**GaSe (R3m): finding the strain along [11-20] under uniaxial stress for a given band gap**

Which strain along [11-20] under uniaxial stress gives GaSe (R3m) a band gap of 1.873 eV, within 0.007 eV? Runs with r2SCANh in VASP settle this. Structural relaxation had been carried out beforehand with HSE06+D3. Restrict the search to 0, +0.5, +1 and +1.5 %, since these are the only settings at which runs can be carried out.

Starting at 0 %, the calculation gives 1.966 eV. The first run, at the outermost setting, gave a value that is too high. With that, the search can only move in one direction. Next comes +0.5 %, with a result of 1.928 eV. A straight line through the two latest results meets the target near +1.22 %, so the next run is at +1 %: 1.875 eV. This falls within the tolerance, which ends the search.

The following table sets out each run in turn, in the order in which the calculations were made.

| strain (%) | band gap (eV) |
|---|---|
| 0 | 1.966 |
| 0.5 | 1.928 |
| 1 | 1.875 |